For SrO (rock salt), the task is to find the pressure at which the density comes to 5.078 g/cm³, give or take 0.020 g/cm³. The runs were done with r2SCAN in VASP. One thing to be aware of is that the setting cannot be varied freely. Runs are possible at 0, 2, 4, 6 and 8 GPa and at no other values.

The first run, at 8 GPa, gives 5.357 g/cm³.

The current result is too high, and pressure raises the density. Putting those two together, the next setting to try was 6 GPa. It gave 5.271 g/cm³.

The last two points, joined by a straight line, hit the target at about 1.5 GPa. The nearest setting to that is 2 GPa, which comes out at 5.085 g/cm³.

That meets the target: at 2 GPa the value is 5.085 g/cm³, close enough to 5.078 g/cm³. It took three runs in all.

Below are all the runs described above, listed in the order I made them.

| pressure (GPa) | density (g/cm³) |
|---|---|
| 8 | 5.357 |
| 6 | 5.271 |
| 2 | 5.085 |